At which pressure does the change in volume per atom of B2SbP (P-4m2) reach -4.0 %, within 0.2 %? We answer this with LDA calculations in GPAW. Runs are possible only at 2, 4, 6 and 8 GPa.

At 8 GPa, the first run gives -5.1 %.

The first run was at an end of the available range, and the result came out too low. This leaves settings on one side only. The next choice is 6 GPa, which gives -3.9 %.

This value is within the tolerance of the target. The search took two runs in total.

An interpolation between runs puts the exact value of -4.0 % at about 6.17 GPa.